**The minimum direct gap of Sc4InN5 (R-3m) as the biaxial strain in the (0001) plane is varied**

Using PBEsol in VASP 6.6.1, we searched for the biaxial strain in the (0001) plane at which Sc4InN5 (R-3m) has a minimum direct gap of 1.33 eV, within 0.01 eV. Only -1.5, -0.75, 0, +0.75 and +1.5 % are available as settings for the runs.

A first calculation at +1.5 % yields 1.44 eV. The first run, at one end of the range of settings, gave a value above the target. All remaining settings lay on one side of it. We therefore ran 0 % next, which gave 1.33 eV. The search stops here, since the result matches 1.33 eV within the tolerance.